**AlP (zinc blende): finding the strain along [111] under uniaxial stress that gives the wanted mean nearest-neighbour distance**

We want the mean nearest-neighbour distance of AlP (zinc blende) to be 2.3738 Å, give or take 0.0008 Å. The setting we change is the strain along [111] under uniaxial stress. Each run is an r2SCAN calculation in VASP 6.6.1. Only a fixed set of settings can be run: -1, 0, +1 and +2 %.

The first try is at +1 %, and it gives 2.3717 Å.

With the value too low, we look to what we know: stretching a crystal usually moves its atoms apart. This points to +2 %, which gives 2.3738 Å. Good, that is within the tolerance. No more runs are needed.